## Target electron affinity of GeTe (single layer) by varying the share of Te replaced by Se

We searched for the share of Te replaced by Se that brings the electron affinity of GeTe (single layer) to 3.609 eV within 0.030 eV, using LDA in CP2K 2026.2. The calculations are limited to 0, 37.5, 50, 75 and 100 %.

First result: 3.550 eV, at 37.5 %.

That is too low, and one run does not show which way to go, so a second run follows at 75 %. It gives 3.525 eV.

The last step went the wrong way, so the next run is at 0 %, on the other side. It gives 3.708 eV.

Neither 0 % nor 37.5 %, which are neighbours among the available settings, gives a result within tolerance, although 3.609 eV lies between the two. The nearest result is 3.550 eV, from 37.5 %. Interpolating linearly gives about 23 %.